# Crystals of three elements: screening for a target band gap

We search 13 crystals of three elements for one with a band gap of 1.35 eV, within 0.10 eV, and calculate the band gap with MS2 in GPAW for one candidate at a time. A relaxation with HSE06 provides the crystal structures for these calculations.

We already know the mean atomic mass of all candidates, as the following table shows.

| candidate | mean atomic mass (u) |
|---|---|
| AlAuTe2 (I-42d) | 119.8 |
| LaNbS4 (C2/c) | 60.0 |
| LuYN2 (P-3m1) | 73.0 |
| RhSbSe (P2_13) | 101.2 |
| AlAgTe2 (I-42d) | 97.5 |
| BaSnO3 (cubic perovskite) | 60.8 |
| KTaO3 (R-3) | 53.6 |
| TiSiO4 (I-4m2) | 23.3 |
| Zr3SnO8 (I-42m) | 43.4 |
| ZrSnO4 (I4_1/a) | 45.7 |
| TiGeO4 (I-4m2) | 30.7 |
| ZrSn3O8 (I-42m) | 47.9 |
| AlAgSe2 (I-42d) | 73.2 |

The search relies on earlier results for crystals of three elements, in which a higher mean atomic mass mostly comes with a smaller band gap. For TiGeO4, the first candidate, we get 2.95 eV. Too high. We therefore turn to BaSnO3, whose mean atomic mass is higher at 60.8 u, and obtain 1.35 eV. This crystal is the one the search looks for, so it ends here.